The aim here is to find the thickness of a film with (11-20) faces at which MgO (wurtzite) has a band gap of 3.402 eV, to within 0.020 eV, using r2SCAN+D4 in the unnamed code. Runs can be carried out at 5, 6.6, 8.3 and 9.9 Å but not in between or beyond these settings.

Our first run is at 8.3 Å and gives 3.730 eV. This is too high, and a single run does not show which way to go, so a second run follows at 9.9 Å. It gives 3.799 eV. The result went in the wrong direction. A run at 6.6 Å, on the other side, gives 3.713 eV. We are heading in the right direction but are not there yet. A run at 5 Å, further along, gives 3.397 eV. This meets the tolerance, and the search ends here, having taken four runs in total.